This entry follows a search through 11 crystals of four elements for a formation energy of -2.4874 eV/atom, within 0.1000 eV/atom. Each candidate is calculated in turn with PBEsol, using Quantum ESPRESSO.

Here is the mean atomic mass of every candidate, known beforehand:

| candidate | structure | mean atomic mass (u) |
|---|---|---|
| Co2NiPtB4 | Pm | 51.9 |
| Ca2ZrTiO6 | P4/mmm | 31.5 |
| AlGaIn6N8 | Pm | 56.1 |
| SrTiSeO2 | Pmm2 | 49.3 |
| CsTiTlF6 | P3m1 | 55.5 |
| Al2In3As2P3 | Imm2 | 64.1 |
| Co2NiSn2S2 | C2/m | 68.3 |
| GaIn2Cu3Se6 | P-4m2 | 80.3 |
| HfNb3CN3 | Pm-3m | 63.9 |
| Zr2SiGeO8 | Pmm2 | 34.3 |
| Ti3NbAl2N2 | P3m1 | 39.8 |

In earlier results for crystals of four elements, the ones with a higher mean atomic mass have mostly had a higher formation energy too. We use this to pick the next candidate.

The search begins with HfNb3CN3, at -1.2617 eV/atom. That is too high, so next comes a crystal with a lower mean atomic mass: SrTiSeO2, at 49.3 u. It gives -2.4261 eV/atom. This is the crystal the search was after, found after two runs.